The target here is a lattice parameter c of 4.876 Å for PtSe2 (CdI2 type), accepted within 0.010 Å. Runs at different values of the share of Se replaced by Te are calculated with PBE+D3(BJ) in VASP 6.6.1 until one meets it. No run can be made at settings other than 0, 16.7, 50, 83.3 and 100 %.

A first run is made at 83.3 %. It gives 5.059 Å.

This is above the target, and a single run does not show which way to move, so a second run is made at 16.7 %. It gives 4.877 Å. With this result inside the tolerance, the workflow stops, having used two runs in total.